This search asks which strain along [0001] under uniaxial stress gives Cd4Hg2Te5S (P3m1) a density of 6.025 g/cm³, to within 0.006 g/cm³. Each step is a MACE-MPA-0 calculation in MACE 0.3.16. Only the settings -2, -1, 0, +1 and +2 % are available for calculation.

The first run, at +1 %, gives 5.938 g/cm³.
The value so far is too low. Since stretching a crystal usually lowers its density, the next run moves to -1 %, which gives 5.997 g/cm³.
A straight line through the last two runs reaches the target at about -1.9 %. The nearest available setting is -2 %, and it gives 6.026 g/cm³.
That is within the tolerance, so the search stops here.